The question addressed here is which of 12 crystals of space group P1 reaches a formation energy of -0.471 eV/atom, with a tolerance of 0.070 eV/atom. It is answered by calculating the formation energy with PBEsol in VASP 6.6.1, candidate by candidate.

The following table lists the volume per atom of the candidates, taken from previous calculations.

| candidate | volume per atom (Å³) |
|---|---|
| Sn5Pb3Te4Se2S2 | 28.821 |
| Si10Ge5Sn | 21.583 |
| ZrGe2S2O4 | 17.256 |
| GeCO4 | 12.467 |
| AlGa10SbP12 | 20.615 |
| AlGa2InSb3P | 27.883 |
| CdCu2SnSe2S2 | 22.349 |
| Si8GeSn | 21.469 |
| Al6GaBP8 | 19.149 |
| Si2As3PO14 | 10.422 |
| Ga2CuAgSe4 | 23.126 |
| ZrVTe3S5 | 22.055 |

In earlier results for crystals of space group P1, those with a larger volume per atom have, for the most part, a higher formation energy. The selection of candidates takes this into account.

The initial calculation, for Ga2CuAgSe4, returns -0.379 eV/atom. With the value too high, CdCu2SnSe2S2 is chosen next for its smaller volume per atom of 22.349 Å³. The calculation returns -0.373 eV/atom. For CdCu2SnSe2S2 the value moved in the wrong direction. This indicates that the volume per atom does not fully determine the result, and the search goes on. With the value too high, Si8GeSn is chosen next for its smaller volume per atom of 21.469 Å³. The calculation returns 0.041 eV/atom. Contrary to expectation, Si8GeSn gives a value further from the target. The volume per atom is evidently not the only factor, and the search proceeds. With the value too high, ZrGe2S2O4 is chosen next for its smaller volume per atom of 17.256 Å³. The calculation returns -1.648 eV/atom. The straight line defined by the last two results meets the target at a volume per atom of approximately 20.192 Å³. The next calculation is therefore for AlGa10SbP12, whose volume per atom of 20.615 Å³ is the closest available, and it gives -0.308 eV/atom. A straight line through the last two results puts the target at a volume per atom of about 20.206 Å³. Among the remaining candidates, Al6GaBP8 comes nearest, with 19.149 Å³, and it gives -0.454 eV/atom. The deviation from the target is within the tolerance, which identifies this crystal as the one sought.